This search covers 16 crystals of space group Fm-3m. The goal is an effective hole mass of 1.18 mₑ, within 0.03 mₑ. Each candidate is calculated in turn with PBE in CP2K 2026.2. Geometries were taken from a PBEsol relaxation done beforehand.

Earlier calculations give the minimum direct gap for every candidate. They are listed here.

| candidate | minimum direct gap (eV) |
|---|---|
| Cs3Sb | 1.15 |
| LaYGa2O6 | 2.95 |
| LaYSc2O6 | 2.49 |
| ZrTiPb2O6 | 2.45 |
| LaScAl2O6 | 1.76 |
| Sr2ZrHfO6 | 3.62 |
| Ba2ZrHfO6 | 3.34 |
| LaYAl2O6 | 3.07 |
| Ti2SnPbO6 | 1.24 |
| Ca6SnO8 | 3.25 |
| Sr2HfSnO6 | 4.10 |
| Na2LiAlH6 | 2.91 |
| Ba2YNbO6 | 3.01 |
| Sr2HfPbO6 | 2.80 |
| Ca6TiO8 | 3.50 |
| Ca6HfO8 | 4.16 |

Candidates are chosen with one trend in mind. In earlier results for crystals of space group Fm-3m, those with a larger minimum direct gap mostly show a larger effective hole mass. For LaYGa2O6, the first candidate, the effective hole mass is 0.79 mₑ. The value falls short of the target. The search moves to a larger minimum direct gap. Sr2HfSnO6 has 4.10 eV and gives 1.22 mₑ. This is too high. So a crystal with a smaller minimum direct gap is next: Sr2ZrHfO6, with 3.62 eV. It gives 1.24 mₑ. This goes against the rule of thumb. Sr2ZrHfO6 moved the result away from the target. Factors other than the minimum direct gap play a part. To bring the result down, a crystal with a smaller minimum direct gap is chosen, namely Ca6TiO8 at 3.50 eV, and it yields 1.19 mₑ. This matches the target of 1.18 mₑ within the tolerance. The search ends with this crystal.